For ZnCdSnO4 (Imma), the mean nearest-neighbour distance depends on the biaxial strain in the (010) plane. We look for the setting that gives 2.0490 Å, within 0.0020 Å, using PET-MAD-S 1.6 in UPET. Runs can only be made at -1.6, -0.8, 0, +0.8 and +1.6 %.

A first calculation at 0 % gives 2.0534 Å. Here the result is too high. Since stretching a crystal usually moves its atoms apart, we can tell where to look rather than guess. The next run uses -1.6 %, and it yields 2.0374 Å. A linear estimate from the last two runs puts the target at about -0.44 %. The closest setting we can use is -0.8 %, and it gives 2.0452 Å. The settings -0.8 % and 0 % are neighbours, and the target of 2.0490 Å lies between their results. Neither result is within the tolerance, though. The closest is -0.8 %, with 2.0452 Å. A straight line between the two results reaches the target at about -0.43 %.